## Search over biaxial strain in the (001) plane for the mean nearest-neighbour distance of Hf5Co4Ni (P4/mmm)

Search over biaxial strain in the (001) plane for Hf5Co4Ni (P4/mmm). Goal: mean nearest-neighbour distance = 2.7172 Å within 0.0020 Å. Runs: PBEsol, VASP. Runs are available only at 0, +1, +2 and +3 %.

Initial setting 0 %, result 2.6854 Å. The result is too low, and stretching a crystal usually moves its atoms apart. That points to +1 %, which was run next and gives 2.6946 Å. A line through the last two results gives about +3.5 %. Nearest setting is +3 %, result 2.7171 Å. This is within the tolerance around the target of 2.7172 Å, so the search ends here after three runs.